We searched 12 crystals that contain potassium for one with a longitudinal speed of sound of 5.8 km/s, to within 0.1 km/s. Candidates were calculated one after the other with PBEsol in VASP 6.6.1. For each candidate, the mean nearest-neighbour distance is already known from earlier calculations, as listed below.

```
candidate  structure  mean nearest-neighbour distance (Å)
Cs2RbKS6          Cm                                 2.57
CsK3Br4        Pm-3m                                 3.39
Cs3KI4         Pm-3m                                 3.77
K4Mg4Sb3P       I4mm                                 3.01
K2Mg2SbP        P4mm                                 2.98
KCoO2           R-3m                                 2.10
K4IF3          Pm-3m                                 3.04
KTaO3           Cmmm                                 2.13
KCu2Se2       I4/mmm                                 2.62
KAgO2         P2_1/c                                 2.15
K4HI3          Pm-3m                                 3.43
RbK3Cl4        Pm-3m                                 3.17
```

In earlier results for crystals that contain potassium, the mean nearest-neighbour distance and the longitudinal speed of sound mostly move in opposite directions, so that a larger mean nearest-neighbour distance goes with a lower longitudinal speed of sound. We use this to pick candidates.

The first candidate is CsK3Br4, whose longitudinal speed of sound comes out as 2.8 km/s.

This is too low, so the next candidate should have a smaller mean nearest-neighbour distance. We chose KTaO3, with a mean nearest-neighbour distance of 2.13 Å, which gives 5.8 km/s.

The target of 5.8 km/s is met by KTaO3, with 5.8 km/s. The search needed two runs.